The minimum optical phonon frequency of crystals of space group P3m1 and the search for a target value

The aim is to find, among 11 crystals of space group P3m1, a crystal whose minimum optical phonon frequency is 93 cm⁻¹ within 4 cm⁻¹. Each candidate is calculated in turn with PBE in VASP 6.6.1.

The table lists the volume per atom for each candidate, taken from earlier calculations.

| candidate | volume per atom (Å³) |
|---|---|
| Mg3Te2Se | 31.80 |
| TaNbGe | 18.37 |
| MgCdS2 | 24.56 |
| InCuTe2 | 31.28 |
| Y3GaN4 | 16.62 |
| Ba2SrTi3O9 | 13.12 |
| K2Pb2SbP | 36.12 |
| GdScO3 | 13.00 |
| Al3InN4 | 11.90 |
| ZnCd2TeSe2 | 29.70 |
| MgCoO2 | 12.04 |

For crystals of space group P3m1, earlier results show that the minimum optical phonon frequency is mostly lower when the volume per atom is larger, so the next candidate is chosen with that in mind.

The search starts with Y3GaN4, which gives 85 cm⁻¹. Too low, so the search moves to a smaller volume per atom. GdScO3, at 13.00 Å³, gives 131 cm⁻¹. Since the value is too high, Ba2SrTi3O9 follows, with its larger volume per atom of 13.12 Å³. The result is 92 cm⁻¹. Its result matches the target of 93 cm⁻¹ within the tolerance, and the search stops after three runs.